Which of 12 crystals of space group P3m1 has a maximum zone-centre phonon frequency without LO shift of 563 cm⁻¹, to within 20 cm⁻¹? I answer it with MACE-MPA-0 in MACE 0.3.16, one candidate after another.

Here is the known mean atomic mass of every candidate.

| candidate | mean atomic mass (u) |
|---|---|
| ZrNb2VN4 | 48.0 |
| Zn6TeS5 | 56.7 |
| MnFePd9Pt | 105.3 |
| Mg2Cd2SeS3 | 56.1 |
| VMoSiC | 46.7 |
| MgCd2CuO4 | 47.1 |
| InCuAg | 95.4 |
| Al2CoPt | 77.0 |
| ZnBeCdS3 | 47.2 |
| Co2PtRh | 104.0 |
| TiTaNbC3 | 59.6 |
| Co5CuAg6 | 83.8 |

Earlier results for crystals of space group P3m1 show that those with a higher mean atomic mass mostly have a lower maximum zone-centre phonon frequency without LO shift, and I use that to guide the choice.

My first calculation is for MgCd2CuO4 and gives 532 cm⁻¹.

Too low, so I move to a lower mean atomic mass. VMoSiC has 46.7 u and comes out at 555 cm⁻¹.

That is within the tolerance, so this is the crystal the search was for.